Finding the strain along [001] under uniaxial stress at which Ba2ZrTiO6 (P4/mmm) reaches a given density

The question is this. At which strain along [001] under uniaxial stress does the density of Ba2ZrTiO6 (P4/mmm) reach 6.221 g/cm³, within 0.005 g/cm³? Calculations with PET-OMAD-S in UPET will answer it. Runs are possible at -1.6, -0.8, 0, +0.8 and +1.6 %, and at no other setting.

We begin at -0.8 %. The result is 6.264 g/cm³. So far the result is too high. It is known that stretching a crystal usually lowers its density. The search therefore moves to 0 %. The value there is 6.237 g/cm³. A straight line through the last two runs reaches the target at about +0.47 %. The nearest available setting is +0.8 %. It gives 6.210 g/cm³. Neither 0 % nor +0.8 % gives a result within the tolerance, although the target of 6.221 g/cm³ lies between them. No other setting lies in between. The closest result is 6.210 g/cm³, from +0.8 %. A straight line between the two points meets the target near +0.47 %.

The table below lists all runs described above, in the order in which they were made.

```
strain (%)  density (g/cm³)
-0.8                  6.264
0                     6.237
0.8                   6.210
```